**Worked exercise: screening single layers for a given ionisation energy**

We searched among 10 single layers for one with an ionisation energy of 6.350 eV, within 0.070 eV, calculating the ionisation energy of one candidate at a time with PBE in PySCF. We took the crystal structures as previously relaxed with r2SCAN.

The band gap of each candidate was already known from earlier calculations and is listed below.

\begin{tabular}{lr}
\hline
candidate & band gap (eV) \\
\hline
InBr3 & 3.07 \\
InI3 & 1.85 \\
Bi2S3 & 1.06 \\
Bi2Sb4Te6Se3 & 0.60 \\
InCl3 & 3.89 \\
HfPtS4 & 0.98 \\
PtSe2 & 1.41 \\
HfPt2SnS8 & 1.08 \\
SnSe2 & 0.84 \\
Al3Se2S & 1.95 \\
\hline
\end{tabular}

Earlier data on single layers showed a larger band gap mostly paired with a higher ionisation energy. The next candidate was chosen with this in mind.

We began with HfPtS4 and obtained 6.177 eV. The last value fell short of the target, so HfPt2SnS8, with its larger band gap of 1.08 eV, was calculated next, giving 6.269 eV. Since the value was below the target, the search moved to a larger band gap with InI3, at 1.85 eV, which gave 6.351 eV. This crystal fell within the tolerance, so the search was complete after three runs.